Finding the pressure that gives Nd2NiO4 (I4/mmm) a chosen mean nearest-neighbour distance

I wanted to know at which pressure the mean nearest-neighbour distance of Nd2NiO4 (I4/mmm) reaches 2.0715 Å, within 0.0020 Å. I answered this with calculations using PBE in the unnamed code. Only the settings 0, 3, 6 and 9 GPa are open to calculation here.

The first run, at 9 GPa, gives 2.0653 Å. So far the value is too low. Since pressure usually brings the atoms closer together, I moved to 6 GPa, which gives 2.0760 Å. No available setting meets the target. The results for the neighbouring settings 6 GPa and 9 GPa enclose 2.0715 Å, yet both fall outside the tolerance. I list 6 GPa as the closest, with 2.0760 Å, and linear interpolation between the two gives about 7.3 GPa.